## A screen of crystals that contain indium by elastic constant C12

We looked among 12 crystals that contain indium for one whose elastic constant C12 came to 44.94 GPa, within 5.00 GPa, calculating one candidate after another with PBE in the unnamed code. Previous calculations supplied the starting point, namely the formation energy of each candidate, listed here.

| candidate | formation energy (eV/atom) |
|---|---|
| AlGaIn2Sb4 (P3m1) | −0.116 |
| Al2In3P5 (R3m) | −0.370 |
| Sc2InCuO4 (P-6m2) | −2.402 |
| YScInN3 (P3m1) | −1.048 |
| GaInCu2O4 (P-3m1) | −1.160 |
| YIn2N3 (P-3m1) | −0.347 |
| LiInC12 (P6/mmm) | −0.040 |
| In2SbP (P-4m2) | −0.133 |
| In5AsP4 (R3m) | −0.237 |
| InBSb2 (P-4m2) | 0.386 |
| In2MoO6 (P4_2/mnm) | −1.647 |
| ScAlIn2O6 (R3) | −2.330 |

For crystals that contain indium, earlier results suggested that a higher formation energy usually meant a lower elastic constant C12, so the search followed that lead. The first candidate was AlGaIn2Sb4, with an elastic constant C12 of 28.03 GPa. Since the value was below the target, Al2In3P5 was tried next, with a lower formation energy of −0.370 eV/atom. The result was 43.26 GPa. With that result, the search had found its crystal after two runs.